Tuning the density of GaMo2C (P6_3/mmc) by biaxial strain in the (0001) plane

The question was at which biaxial strain in the (0001) plane the density of GaMo2C (P6_3/mmc) reaches 8.778 g/cm³, within 0.008 g/cm³. We answered it with PBEsol calculations in VASP 6.6.1. Runs were only possible at -0.75, 0, +0.75 and +1.5 %.

At 0 %, the first calculation gave 8.714 g/cm³.
Because stretching a crystal usually lowers its density and the last result was too low, the next setting followed directly: -0.75 %. Its run gave 8.773 g/cm³.
This was within the tolerance, so the search ended after two runs.